The task is to find which of 12 films with (110) faces has an ionisation energy of 5.420 eV, within 0.090 eV. We calculate the ionisation energy one candidate at a time with HSE03 in VASP. The crystal structures come from an earlier relaxation with r2SCAN. For each candidate, the band gap is known from earlier calculations and appears in the following table.

| candidate | crystal structure | film | band gap (eV) |
|---|---|---|---|
| Ga3AsN2(110) | Cmc2_1 | 10.3 Å | 1.9 |
| BSb(110) | zinc blende | 9.2 Å | 0.7 |
| InSb(110) | zinc blende | 9.2 Å | 1.2 |
| TlPbI3(110) | Cmcm | 4.4 Å | 2.2 |
| GaCuTe2(110) | I-42d | 6.4 Å | 0.9 |
| ZnSnSb2(110) | I-42d | 4.5 Å | 0.9 |
| ZrSnS4(110) | Imma | 7.7 Å | 1.5 |
| Sn4PbSe5(110) | I4/mmm | 9.0 Å | 0.6 |
| CuInS2(110) | I-42d | 3.9 Å | 2.3 |
| ZrCoBi(110) | half-Heusler | 4.4 Å | 0.6 |
| AlP(110) | zinc blende | 17.4 Å | 1.7 |
| Si2GeC(110) | I-42d | 8.8 Å | 0.2 |

Among films with (110) faces, those with a larger band gap mostly have a higher ionisation energy, according to earlier results. We use this to choose the next candidate.

The first candidate is Si2GeC(110), with an ionisation energy of 4.943 eV. That is too low, so the next candidate has a larger band gap: Sn4PbSe5(110), at 0.6 eV. It gives 4.238 eV. Sn4PbSe5(110) breaks the rule of thumb and moves the value away from the target. Other factors besides band gap clearly matter, so the search proceeds. To raise the value, we pick a crystal with a larger band gap, ZrSnS4(110) at 1.5 eV. It gives 6.653 eV. Above target. Next comes BSb(110), with a smaller band gap (0.7 eV), and the result is 5.015 eV. The value undershoots, so we select GaCuTe2(110), whose band gap of 0.9 eV is larger. This gives 5.387 eV. This crystal satisfies the target of 5.420 eV within the tolerance, and the search closes after five runs.